Target band gap among crystals of space group Imm2

This page records a search among 10 crystals of space group Imm2 for a band gap of 0.368 eV, with a tolerance of 0.050 eV. Each candidate is calculated in turn with WC in ABINIT. For the structures, we used geometries relaxed with r2SCAN. We already have the mean atomic mass for all the candidates. It is given in the table below.

```
candidate,mean atomic mass (u)
Nb2CN,52.96
Al2InAsP2,50.94
In3AsPN,77.39
Al2InP2N,40.79
YAlInN3,45.45
Ga3AsPN,54.85
Al2GaB2As5,51.99
Ga2BP3,40.53
Ti3MoN2,44.59
Al2InSbP2,58.75
```

For crystals of space group Imm2, previous results suggest that the band gap is usually smaller when the mean atomic mass is higher. This steers the search.

The first candidate is Ga2BP3, and its band gap comes out as 0.738 eV.

This is above the target, so we move to a crystal with a higher mean atomic mass, namely Al2InAsP2 (50.94 u), which gives 1.130 eV.

The result for Al2InAsP2 has moved away from the target, against the rule of thumb, so the mean atomic mass is clearly not all that counts. The search continues. Since the value is too high, a crystal with a higher mean atomic mass comes next. That is Al2InSbP2, at 58.75 u, and it yields 0.237 eV.

The linear estimate from the last two results is a mean atomic mass of about 57.60 u. The closest remaining candidate is Ga3AsPN, at 54.85 u, which gives 0.000 eV.

For Ga3AsPN, the result moves away from the target, which the rule of thumb did not lead us to expect. Other factors besides the mean atomic mass must play a part, so the search goes on. Since the value is too low, a crystal with a lower mean atomic mass comes next. That is Al2GaB2As5, at 51.99 u, and it yields 0.340 eV.

This is the crystal we were looking for, so the search ends here.